**Finding the strain along [100] under uniaxial stress that gives KLaSn2O6 (P4/mmm) the wanted band gap**

The goal is a band gap of 2.188 eV for KLaSn2O6 (P4/mmm), within 0.020 eV. We vary the strain along [100] under uniaxial stress and calculate each setting with SCAN in VASP. The workflow accepts only -2.4, -1.2, 0, +1.2 and +2.4 % as settings, so the answer has to come from this list.

At +2.4 %, the first calculation yields 1.994 eV.

Our first run sits at an extreme setting, and its value comes out too low. Only settings on one side remain, so we try 0 % next, which gives 2.194 eV.

The result falls within the tolerance, and we stop after two runs.

Interpolation between the runs places an exact 2.188 eV at roughly +0.07 %.